The transverse strain of EuS (rock salt) should come to 0.195 %, give or take 0.040 %. We vary the strain along [111] under uniaxial stress and compute the transverse strain with PBE in VASP. The available settings are -1.6, -0.8, +0.8 and +1.6 %. No other settings can be run.

A first calculation at +1.6 % returns -0.417 %. Because a crystal that is stretched in one direction usually shrinks across it, a result that is too low calls for a move toward -0.8 %. That run gives 0.217 %.

That matches 0.195 % within the tolerance, and the search is done. An interpolation between runs puts exactly 0.195 % at about -0.717 %.